Selecting a crystal with a target band gap from crystals that contain sodium

We searched 13 crystals that contain sodium for a crystal whose band gap equals 2.43 eV to within 0.20 eV, calculating one candidate at a time with r2SCAN+D3(BJ) in GPAW 26.7.0. Before the properties were calculated, each structure had been relaxed at the PBEsol level.

The mean atomic mass was already known for every candidate and is listed below.

<table>
<tr><th>candidate</th><th>structure</th><th>mean atomic mass (u)</th></tr>
<tr><td>Na6BiP</td><td>P-6m2</td><td>47.24</td></tr>
<tr><td>Na2Se</td><td>antifluorite</td><td>41.65</td></tr>
<tr><td>Na2Li2SO</td><td>R-3m</td><td>17.99</td></tr>
<tr><td>NaIn3</td><td>Cu3Au type</td><td>91.86</td></tr>
<tr><td>Ba2NaBrO6</td><td>Fm-3m</td><td>47.35</td></tr>
<tr><td>Na5InS4</td><td>P2_1/m</td><td>35.80</td></tr>
<tr><td>Cs3NaCl4</td><td>Pm-3m</td><td>70.44</td></tr>
<tr><td>Na5Br4F</td><td>I4/mmm</td><td>45.36</td></tr>
<tr><td>NaBH4</td><td>Cmcm</td><td>6.31</td></tr>
<tr><td>Na6BiSb</td><td>P-6m2</td><td>58.59</td></tr>
<tr><td>NaCu3O2</td><td>R-3m</td><td>40.94</td></tr>
<tr><td>Na2CO3</td><td>C2/m</td><td>17.66</td></tr>
<tr><td>NaLi3C2O6</td><td>C2/m</td><td>13.65</td></tr>
</table>

Candidates were selected using the trend found earlier for crystals that contain sodium: a higher mean atomic mass mostly came with a smaller band gap.

1. The first candidate was Na6BiSb, for which the band gap came out as 0.60 eV.
2. The next candidate, Na5InS4, was chosen for its lower mean atomic mass of 35.80 u, because the previous value was too low. It gave 2.60 eV.

This crystal was therefore the one sought, and the search ended.